Task: find which of 11 films that contain tungsten has a surface energy of 1.106 J/m², within 0.100 J/m². Surface energy calculated one candidate at a time with PBEsol in VASP.

Mean nearest-neighbour distance for each candidate, from earlier calculations:

```
candidate      crystal structure    film  mean nearest-neighbour distance (Å)
BaWO4(110)              I4_1/amd   5.7 Å                                 1.92
Ta2WCN2(010)                Amm2   7.3 Å                                 2.13
HfWN2(11-20)               P-6m2   4.4 Å                                 2.09
TaW2(001)                   Fmmm  20.3 Å                                 2.72
W2MoSi6(110)                Fmmm   7.8 Å                                 2.46
WMo4(010)                   Fmmm   4.4 Å                                 2.55
TiWSi4(010)                 Amm2  10.0 Å                                 2.52
VW2(001)                    Fmmm  19.5 Å                                 2.60
Ta2W2Mo(010)                Fmm2   6.8 Å                                 2.71
NbWMo(100)                  Fmm2   6.3 Å                                 2.58
W2MoN3(11-20)              P-6m2   8.5 Å                                 2.10
```

For films that contain tungsten, earlier results give a trend: where the mean nearest-neighbour distance is larger, the surface energy is mostly higher. The choice of candidates follows this. WMo4(010) first. Result 3.059 J/m². Above target, so smaller mean nearest-neighbour distance next: HfWN2(11-20), mean nearest-neighbour distance 2.09 Å, gives 2.821 J/m². Too high, so the search moves to a smaller mean nearest-neighbour distance. BaWO4(110), with 1.92 Å, gives 0.384 J/m². End of search, no crystal found. Bounds on mean nearest-neighbour distance implied by the results and the guiding rule: 1.92 Å to 2.09 Å. No untried candidate lies inside these bounds. Closest: BaWO4(110) (0.384 J/m²).